Controlling the lattice parameter c of Ba2TaBiO6 (R-3) by pressure

At what pressure does the lattice parameter c of Ba2TaBiO6 (R-3) reach 14.5279 Å within 0.0400 Å? Runs with r2SCAN in the unnamed plane-wave code settle this. Calculations are available only at 0, 5, 10, 15 and 20 GPa, so the answer must be chosen from these settings.

The search begins at 15 GPa with a value of 14.1182 Å. It is known that pressure usually shortens the lattice parameters. The present value is too low, so the search moves to 10 GPa and obtains 14.3025 Å. A straight line through the last two runs reaches the target near 3.9 GPa. The nearest available setting, 5 GPa, gives 14.5003 Å. This meets the target of 14.5279 Å within the tolerance, and no further runs are needed.